Searching crystals of three elements for a given density

Among 12 crystals of three elements, we look for one with a density within 0.3 g/cm³ of 5.8 g/cm³. Calculations with PBEsol in VASP 6.6.1 are run for one candidate at a time.

We already know the mean atomic mass of each candidate. The values are these:

| candidate | mean atomic mass (u) |
|---|---|
| CaCu4As2 (R-3m) | 63.44 |
| Pt3TeSe5 (P31m) | 123.08 |
| ZnFeNi2 (Pmmm) | 59.65 |
| Ti2AlMo (Heusler) | 54.67 |
| NbMoSi4 (C2/m) | 50.20 |
| SrLi4P2 (R-3m) | 25.33 |
| CoNi6Pt (R-3m) | 75.77 |
| Hf3WO8 (P2/m) | 70.61 |
| Al4Bi3Sb (I4mm) | 107.08 |
| Cd4SiS6 (Cc) | 60.92 |
| HfTaSi4 (P2/c) | 78.63 |
| Al2Si2O7 (C2/c) | 20.19 |

For crystals of three elements, earlier results show that mean atomic mass and density mostly rise together: a higher mean atomic mass usually means a higher density. The choice follows from this. First, CoNi6Pt is calculated. The result is 11.3 g/cm³. To bring the value down, we pick a crystal whose mean atomic mass is lower: SrLi4P2, at 25.33 u. The result is 2.4 g/cm³. The linear estimate from the last two results is a mean atomic mass of about 44.60 u. Of the crystals left, NbMoSi4, at 50.20 u, is nearest, and it gives 6.0 g/cm³. With 6.0 g/cm³, NbMoSi4 meets the target. In all, three runs were needed.